The strain along [010] under uniaxial stress that gives Mn5FeSn2 (Amm2) a chosen density

The task is to find the strain along [010] under uniaxial stress that brings the density of Mn5FeSn2 (Amm2) to 9.04 g/cm³, within 0.01 g/cm³. Each run uses PBEsol in the unnamed code. Only the settings -2, -1, 0, +1 and +2 % are available for this search.

The first run, at 0 %, gives 8.96 g/cm³.

So far the result is too low, and stretching a crystal usually lowers its density. The next run therefore uses -2 % and yields 9.04 g/cm³.

The value falls within the tolerance of the target, which ends the search.